Among 10 crystals of four elements, I searched for one with a density of 3.9 g/cm³, within 0.2 g/cm³. The calculations used r2SCAN+D3(BJ) in VASP, one candidate per run. For all candidates, the mean atomic mass is known beforehand:

| candidate | structure | mean atomic mass (u) |
|---|---|---|
| TaW3Te5Se3 | Pm | 134 |
| ZnHgAsI | P3m1 | 117 |
| ZrTiSeS3 | P3m1 | 52 |
| WMoTe2Se2 | P3m1 | 115 |
| GeSn3Se4S4 | P1 | 73 |
| TaWTe2S2 | Cm | 114 |
| Mo2TeSe2S | P2_1/m | 85 |
| YNbTe2Se2 | P-6m2 | 99 |
| H4CSN2 | P2_12_12 | 10 |
| In3SbAsP | Imm2 | 95 |

Earlier results tell us something about crystals of four elements. When the mean atomic mass is higher, the density is mostly higher too. I relied on that.

1. I started with TaWTe2S2, which gives 8.6 g/cm³.
2. The result is above the target. I moved to a crystal with a lower mean atomic mass, ZrTiSeS3 with 52 u. It comes out at 4.0 g/cm³.

That matches the target of 3.9 g/cm³. The search ends with this crystal, after two runs.